The search covers 11 crystals of space group P3m1, with the aim of finding a volume per atom of 12.5 Å³ (tolerance 0.7 Å³). Candidates were calculated one after another with SevenNet-0 in SevenNet 0.13.0.

The mean atomic mass of each candidate, known beforehand, is listed below.

<table>
<tr><th>candidate</th><th>mean atomic mass (u)</th></tr>
<tr><td>In3Sb2As</td><td>110.5</td></tr>
<tr><td>Ga3AlAs4</td><td>67.0</td></tr>
<tr><td>BeCd3Te2Se2</td><td>94.9</td></tr>
<tr><td>TiSiSn2O8</td><td>36.8</td></tr>
<tr><td>Co3Pt4Sn4</td><td>130.2</td></tr>
<tr><td>GaBP2</td><td>35.6</td></tr>
<tr><td>Li6In5Sn</td><td>61.2</td></tr>
<tr><td>ZrVCN</td><td>42.0</td></tr>
<tr><td>MgZn2O3</td><td>33.8</td></tr>
<tr><td>TaSiC2</td><td>58.3</td></tr>
<tr><td>MnCo2Ni</td><td>57.9</td></tr>
</table>

For crystals of space group P3m1, earlier results indicate that the volume per atom tends to be larger when the mean atomic mass is higher. This was used to select the next candidate. First, In3Sb2As was calculated. The result is 34.2 Å³. This is above the target, so a crystal with a lower mean atomic mass was chosen next: GaBP2, whose mean atomic mass is 35.6 u. It gives 15.6 Å³. To lower the result, a candidate with a lower mean atomic mass was selected: MgZn2O3, with 33.8 u. It gives 12.4 Å³. This crystal meets the criterion, and the search stops here.